At which share of Y replaced by Sc does the volume per atom of YPtSb (half-Heusler) reach 21.55 Å³, within 0.10 Å³? Calculations with PBEsol in Quantum ESPRESSO answer this. Runs are possible only at 0, 25, 50, 75 and 100 %.

At 100 %, the first calculation gives 20.90 Å³. The first run used an end setting. Its result is too low. So the remaining candidates all lie on one side. The run at 50 % comes next. It yields 22.04 Å³. A linear estimate from the last two runs puts the target at about 71 %. The closest setting on offer is 75 %. It gives 21.48 Å³. This lies within the tolerance. The search ends after three runs.